The aim here is to find the pressure that gives Cs2CuBiCl6 (Fm-3m) a lattice parameter a of 10.19 Å, within 0.03 Å. I ran the calculations with PBEsol in GPAW 26.7.0. Runs can be done at 0, 2, 4 and 8 GPa and at no other setting.

At 0 GPa, the first run gave 10.37 Å. The current value is too high. Pressure usually shortens the lattice parameters, so I chose 2 GPa as the next setting. It gave 10.20 Å. Since this lies within the tolerance, no further runs were needed. The search took two runs in total.